The aim was a volume per atom of 15.28 Å³ for SiGeO4 (Cc), within 0.05 Å³, by adjusting the biaxial strain in the (100) plane. All runs were BLYP calculations in SIESTA. I should mention that I'm limited to -1, 0, +1 and +2 %, and runs at any other setting aren't possible.

The first run, at 0 %, gave 15.44 Å³.

So far the value had come out too high. As stretching a crystal usually gives it more volume, the sensible next step was -1 %, and that run gave 15.18 Å³. None of the available settings gets within the tolerance. The target of 15.28 Å³ sits between the results for -1 % and 0 %, adjacent settings, and the better of them is -1 % with 15.18 Å³. A linear interpolation suggests the target would be reached at about -0.6 %.